**Volume per atom of Ta2NbVO10 (Pm) and the strain along [100] under uniaxial stress required for a given value**

Calculations with r2SCAN in VASP are carried out at several values of the strain along [100] under uniaxial stress until the volume per atom of Ta2NbVO10 (Pm) lies within 0.020 Å³ of 13.489 Å³. Results can be obtained at 0, +1, +2 and +3 % and at no other setting.

The first calculation, at +3 %, yields 13.712 Å³.

It is known that stretching a crystal usually gives it more volume. With the current value too high, the appropriate next setting is therefore +2 %, giving 13.625 Å³.

A linear estimate from the last two results places the target near +0.4 %. The closest setting that can be used is 0 %, which yields 13.451 Å³.

The results at 0 % and +2 % lie on either side of the target. A run at the intermediate setting +1 % gives 13.536 Å³.

Between the adjacent settings 0 % and +1 % the result passes through the target of 13.489 Å³, but neither value is within the tolerance. The best available is 0 %, at 13.451 Å³. By linear interpolation the target would be reached at about +0.4 %.